### Search for a target maximum atomic spin moment among crystals that contain palladium

Which of 16 crystals that contain palladium has a maximum atomic spin moment of 2.603 μB, within 0.100 μB? To answer this, the maximum atomic spin moment is computed with PBEsol, using VASP, for one candidate at a time. For each candidate, the mean nearest-neighbour distance has already been calculated. These values are given in the table that follows.

| candidate | structure | mean nearest-neighbour distance (Å) |
|---|---|---|
| Fe2CoNi4Pd | Pmmm | 2.4601 |
| VPdPt2Si2Ge2 | Pm | 2.4641 |
| MnFeNiPd | Pmm2 | 2.5268 |
| Fe3Pd | Cu3Au type | 2.5917 |
| FePd3 | C2/m | 2.6493 |
| Ni3Pd | P-6m2 | 2.4640 |
| CoNi2Pd | P-6m2 | 2.4510 |
| MnFePdPt | Pmmm | 2.6509 |
| Ni2Pd | P-3m1 | 2.4753 |
| Fe3Pd | Cmmm | 2.5880 |
| Ni3Pd2 | C2/m | 2.5069 |
| Co3PdPt3 | R3 | 2.5861 |
| Ni3Pd | Cu3Au type | 2.5353 |
| Co2PdPt3Si3 | Amm2 | 2.3771 |
| Fe2Ni2Pd3Pt | Amm2 | 2.5732 |
| VPd4Ge | P-6m2 | 2.5415 |

Earlier results for crystals that contain palladium indicate that the mean nearest-neighbour distance and the maximum atomic spin moment mostly rise together. Candidates with a larger mean nearest-neighbour distance are therefore expected to have a larger maximum atomic spin moment.

The search begins with VPdPt2Si2Ge2, and the calculation gives 0.787 μB.

The result lies below the target, so the search turns to Fe3Pd (Cu3Au type), whose mean nearest-neighbour distance of 2.5917 Å is larger. Its calculated value is 2.626 μB.

That result is within the tolerance, so this is the crystal that was sought.